Target: a volume per atom of 15.686 Å³ within 0.030 Å³ for HfIr3 (Cu3Au type). Variable: biaxial strain in the (001) plane. Calculations: r2SCAN, the unnamed code. Given: calculations can be carried out at -1.2, 0, +1.2 and +2.4 % and at no intermediate or further setting.

Run 1 (+1.2 %): 15.500 Å³.

The value is too low. Given that stretching a crystal usually gives it more volume, the appropriate next setting is +2.4 %. The run with +2.4 % gives 15.692 Å³.

The target is 15.686 Å³, and this result is within the tolerance. Total: two runs.

Exact value 15.686 Å³: at about +2.36 %, by interpolation between runs.